For HfSeS (P2_1/m), the strain along [001] under uniaxial stress is sought at which the volume per atom comes to 23.134 Å³, with a tolerance of 0.020 Å³. The runs are PBE+D3(BJ) calculations performed in GPAW 26.7.0. Calculations can be carried out only at -1.6, -0.8, 0, +0.8 and +1.6 %.

A first calculation at 0 % gives 23.028 Å³. The current value is too low. It is known that stretching a crystal usually gives it more volume. The search therefore moves to +1.6 %, which yields 23.263 Å³.

A straight line through the last two runs reaches the target at about +0.72 %. The nearest available setting, +0.8 %, gives 23.146 Å³. With this result inside the tolerance, the search ends.

The following table collects all runs described above, in chronological order.

```
strain (%)  volume per atom (Å³)
0                         23.028
1.6                       23.263
0.8                       23.146
```